Screening crystals of space group P4/mmm for a specified volume per atom

The aim here is to identify, among 13 crystals of space group P4/mmm, a crystal whose volume per atom equals 16.8 Å³ within 0.3 Å³. Candidates are calculated one after another with SevenNet-0 in SevenNet.

The table below gives the mean atomic mass of every candidate, which is known in advance.

| candidate | mean atomic mass (u) |
|---|---|
| Sc4AlGaN6 | 30.0 |
| SrZrSnPbO6 | 60.1 |
| Li2MgAg | 36.5 |
| Zr3HfN4 | 63.5 |
| CrGa2Fe | 61.8 |
| Ta3Nb | 158.9 |
| BaCa2PbO | 88.1 |
| ZnIn2SiO6 | 41.9 |
| SrLi2TaNbO7 | 40.6 |
| Ta3WMo2 | 153.1 |
| Al3FeCo4 | 46.6 |
| CaMnO2 | 31.8 |
| Mn6GaSnC2 | 54.2 |

Previous results for crystals of space group P4/mmm indicate that the volume per atom is mostly larger where the mean atomic mass is higher. This relation informs the selection.

Ta3Nb is calculated first and gives 18.3 Å³. This result is too high, so a crystal with a lower mean atomic mass is taken next: Ta3WMo2, with a mean atomic mass of 153.1 u. It gives 17.0 Å³. This identifies the crystal sought, and the search concludes after two runs.